## Selecting one of the films that contain oxygen by its work function

Among 10 films that contain oxygen, we look for a work function of 5.50 eV. A deviation of up to 0.20 eV is accepted. Candidates are calculated one by one with r2SCAN, using the unnamed plane-wave code.

We already know the mean nearest-neighbour distance of every candidate from earlier calculations. Here they are.

```
candidate	crystal structure	film	mean nearest-neighbour distance (Å)
Ba6NO3F2(010)	C2/m	11.7 Å	2.6054
TiIrO4(010)	Cmmm	6.4 Å	1.9025
Na2LiRh3O6(010)	C2/m	4.7 Å	2.0638
Sr2CrO4(001)	I4/mmm	12.5 Å	2.1000
InMoO4(010)	Cmmm	6.8 Å	1.9878
CsSeO4(001)	I4_1/amd	14.6 Å	1.8860
Ca4P2O(100)	I4/mmm	6.8 Å	2.5077
CuO(101)	P4_2/mmc	5.1 Å	1.8354
Sr2CuO3(001)	Immm	19.0 Å	2.1339
LiTiO2(100)	I4_1/amd	4.1 Å	1.9444
```

We use a trend from earlier results. In films that contain oxygen, the work function is mostly smaller when the mean nearest-neighbour distance is larger. The first candidate is Na2LiRh3O6(010). Its work function comes out at 3.65 eV. Since the result is too low, we choose a crystal with a smaller mean nearest-neighbour distance. This is CuO(101), at 1.8354 Å. Its result is 5.57 eV. So CuO(101) is the answer. Its value of 5.57 eV meets the target of 5.50 eV.